**Selection of a crystal with a given net spin moment per atom from a set of crystals that contain iron**

Which of 13 crystals that contain iron has a net spin moment per atom of 0.30 μB, to within 0.06 μB, is determined by calculating one candidate after another with PBE in GPAW 26.7.0. Prior to these calculations, all structures had been relaxed with PBEsol.

For each candidate, the density of states near the Fermi level has been obtained in earlier calculations. These values are collected in the table below.

\begin{tabular}{lr}
\hline
candidate & DOS within 0.2 eV of the Fermi level (states/eV per atom) \\
\hline
FeNi3B4 (Cm) & 0.38 \\
FeCoNi2 (Heusler) & 1.71 \\
YFe5 (P6/mmm) & 0.86 \\
TaFeSi2Pb2 (C2/m) & 0.58 \\
FeCo2Sn3 (Cmmm) & 1.01 \\
FeRh (CsCl type) & 1.05 \\
FePdB (Ima2) & 0.64 \\
FeMo (Cmme) & 0.75 \\
ZrFeF6 (Fm-3m) & 0.79 \\
FeNi (WC type) & 0.91 \\
FeCo3 (P2/m) & 1.00 \\
Fe2CoPd5 (P4/mmm) & 0.66 \\
FeCo2Pd (P-6m2) & 1.09 \\
\hline
\end{tabular}

Among crystals that contain iron, earlier results indicate that the net spin moment per atom is mostly larger where the density of states near the Fermi level is higher. This trend was used in selecting candidates.

The calculation for FeCoNi2, chosen as the first candidate, gives 1.42 μB. With the result above the target, FeCo2Pd is selected next for its lower density of states near the Fermi level of 1.09 states/eV per atom. This yields 1.55 μB. Against the expected tendency, FeCo2Pd gives a value further from the target, so the density of states near the Fermi level cannot be the sole criterion. Further calculations are performed. As the value exceeds the target, a candidate with a lower density of states near the Fermi level is chosen, namely FeNi3B4 (0.38 states/eV per atom), which yields 0.06 μB. A linear estimate from the two most recent results points to a density of states near the Fermi level of about 0.49 states/eV per atom. The nearest remaining candidate is TaFeSi2Pb2, with 0.58 states/eV per atom, for which 0.36 μB is obtained. As this value lies within the tolerance of the target, the search among the crystals was concluded with this candidate.